## Finding the strain along [010] under uniaxial stress that gives AlInO3 (Cc) the right volume per atom

The aim here is to find the strain along [010] under uniaxial stress at which the volume per atom of AlInO3 (Cc) reaches 14.860 Å³, within 0.010 Å³. Calculations with PET-MAD-S 1.6+D3(BJ) in UPET 0.3.1 provide the answer. Because runs can only be performed at -1.5, 0, +1.5 and +3 %, the question comes down to choosing among these settings.

A first calculation at 0 % yields 14.773 Å³. So far the result is too low. Physics offers a guide here: stretching a crystal usually gives it more volume. Following that hint, the next run uses +1.5 % and yields 14.854 Å³. That is within the tolerance, so the search ends there, after two runs.